The aim is to find the share of Sb replaced by P at which the volume per atom of In4Sb3As (P-43m) equals 27.5 Å³ to within 0.5 Å³. Calculations were performed with PBE+D3(BJ) in CP2K 2026.2. Within this data set, the setting takes the values 0, 33.3, 66.7 and 100 % only.

The first run, at 0 %, gives 33.7 Å³. A value that is too high at the very end of the range leaves only the settings on one side to be tried, and the search accordingly moved to 33.3 %, where the result was 31.2 Å³.

The value approached the target but did not reach it. The next run, at 66.7 %, yields 28.8 Å³. A linear estimate based on the last two runs gives about 85 %. Of the available settings, 100 % is closest. It yields 26.5 Å³. The results at the neighbouring settings 66.7 % and 100 % enclose the target of 27.5 Å³, and both miss it by more than the tolerance. The closest value, 26.5 Å³, belongs to 100 %. Linear interpolation places the target near 86 %.